**Finding the pressure at which FeSbO2F2 (C2/c) reaches a target change in volume per atom**

We want the pressure at which FeSbO2F2 (C2/c) has a change in volume per atom of −3.380 %. A tolerance of 0.300 % is allowed. The runs use PBEsol in Quantum ESPRESSO. Runs are possible only at 2, 4, 6 and 8 GPa.

First run: 6 GPa. Result: −8.431 %.

The result lies below the target. To see which way to move, we run at 8 GPa. The value there is −10.343 %.

The last two runs define a straight line. It meets the target at roughly 0.7 GPa. At 2 GPa, the nearest setting, we get −3.480 %.

The result lies within the tolerance, so the search is over.

All runs so far are collected in the table below, in order.

| pressure (GPa) | change in volume (%) |
|---|---|
| 6 | −8.431 |
| 8 | −10.343 |
| 2 | −3.480 |